For Si3GeSnC3 (Cm), the density is to reach 8.77 g/cm³, within 0.20 g/cm³. The share of Si replaced by Pb needed for this is found with PBEsol calculations in GPAW. Runs are available only at 0, 33.3, 66.7 and 100 %.

At 33.3 %, the first run gives 6.47 g/cm³. This lies below the target. To find the direction, a second run is made at 66.7 %. The result is 7.79 g/cm³. By a linear estimate from the last two runs, the target lies at about 91 %. The next run is at 100 %, the closest setting. It gives 8.65 g/cm³. This is within the tolerance. The search ends here.